In this example we wanted to know at which strain along [001] under uniaxial stress the minimum direct gap of Zr2NbAlO8 (I-4) reached 3.489 eV, within 0.010 eV. We answered this with r2SCAN calculations in VASP. We could only run calculations at -3, -2, -1 and 0 %, so we limited the search to these settings.

As a starting point we chose 0 %. The result was 3.621 eV. We had started at one end of the range, and the result there was already too high. Because no setting lay further out on that side, the search could only continue in the other direction. The next run used -2 % and returned 3.493 eV. This met the target of 3.489 eV within the tolerance, so we stopped.